Minimum direct gap across crystals that contain silicon

Which of 9 crystals that contain silicon gives a minimum direct gap of 1.8 eV? We accept results within 0.1 eV. Calculations use LDA in CP2K, one candidate at a time. We did not relax the structures again here. They had already been relaxed with PBEsol. We list the mean atomic mass of each candidate, which is already known.

```
candidate   structure  mean atomic mass (u)
Si3GeSn2N8         Pm                    36
Ge2SiN4         I-42d                    33
Si15Ge           Amm2                    31
Zn2SiO4        spinel                    32
Si2Ge3Sn         Imm2                    65
Cd2SiGeO6          R3                    42
Cd2Si2Sb3P         C2                    85
SiSn3O8            C2                    43
Si4GeSn          Imm2                    51
```

Among crystals that contain silicon, a higher mean atomic mass mostly goes with a smaller minimum direct gap. This comes from earlier results. It helps us pick the next candidate. First up is Si4GeSn, with a minimum direct gap of 0.3 eV. The result is below the target. The next candidate should have a lower mean atomic mass. We take Zn2SiO4, whose mean atomic mass is 32 u, and get 2.6 eV. The result is above the target. The next candidate should have a higher mean atomic mass. We take Cd2SiGeO6, whose mean atomic mass is 42 u, and get 2.0 eV. From a linear estimate, the target sits at a mean atomic mass of about 45 u. SiSn3O8 (43 u) is the closest candidate left. We get 1.8 eV. This crystal meets the target of 1.8 eV within the tolerance. We stop here, after four runs.